The surface energy across films with (0001) faces that contain indium: finding a match

The task is to find, among 9 films with (0001) faces that contain indium, a crystal whose surface energy is 0.202 J/m² to within 0.030 J/m². Each candidate is calculated in turn with PET-OMat-S, using UPET 0.3.1. For every candidate the mean nearest-neighbour distance is known from earlier calculations, and the table below summarises these values.

| candidate | crystal structure | film | mean nearest-neighbour distance (Å) |
|---|---|---|---|
| In2Pt3(0001) | P6_3/mmc | 20.6 Å | 2.7628 |
| GaInO3(0001) | R-3 | 14.3 Å | 2.0117 |
| In(0001) | hcp | 7.9 Å | 3.3102 |
| In2O3(0001) | R-3c | 7.3 Å | 2.0895 |
| LiIn2(0001) | CdI2 type | 21.7 Å | 3.0334 |
| In3Cd(0001) | P6_3/mmc | 8.1 Å | 3.2969 |
| In2S3(0001) | R-3c | 11.7 Å | 2.5901 |
| Li5In4(0001) | P-3m1 | 8.8 Å | 2.8687 |
| In3Ni2(0001) | P-3m1 | 10.6 Å | 2.6542 |

For films with (0001) faces that contain indium, earlier results suggest that a larger mean nearest-neighbour distance mostly goes with a lower surface energy. This trend helps us decide which candidate to try next.

Our first choice is GaInO3(0001). Its surface energy is 1.012 J/m². Since we are above the target, the next candidate should have a larger mean nearest-neighbour distance. We choose LiIn2(0001), whose mean nearest-neighbour distance is 3.0334 Å, and get 0.626 J/m². Because the value is above the target, we look for a larger mean nearest-neighbour distance and take In(0001) (3.3102 Å). Its result is 0.211 J/m². The search among the crystals is complete, since this one meets the target of 0.202 J/m².